## Search over biaxial strain in the (0001) plane for a target volume per atom of ScGe2SbTe5 (P3m1)

The aim is to find the biaxial strain in the (0001) plane at which ScGe2SbTe5 (P3m1) has a volume per atom of 29.7 Å³ to within 0.1 Å³. Each run is a rev-vdW-DF2 calculation in VASP. Only -3, -1.5, 0, +1.5 and +3 % can be used as settings for the runs.

The first run, at 0 %, gives 29.2 Å³. The value so far is too low. Since stretching a crystal usually gives it more volume, the next run uses +3 %, which gives 30.2 Å³. A straight line through the two latest results crosses the target at roughly +1.5 %. With +1.5 % as the nearest available setting, the run gives 29.7 Å³. The tolerance is met, and the search concludes.

All runs described above are listed below in the order they were made.

```
strain (%)  volume per atom (Å³)
0                           29.2
3                           30.2
1.5                         29.7
```